We seek the biaxial strain in the (100) plane at which TiVO4 (P-42_1m) attains an in-plane stress of 8.785 GPa to within 0.900 GPa, determining it through PBEsol calculations in GPAW 26.7.0. It should be kept in mind that the available settings are limited to -3, -1.5, +1.5 and +3 %.

At +1.5 %, the initial calculation yields 4.506 GPa. The result so far was too low, and since more stretching needs more tensile stress, the next run used +3 %, which gave 8.974 GPa. As this result falls within the tolerance around the target of 8.785 GPa, the search stopped at this point.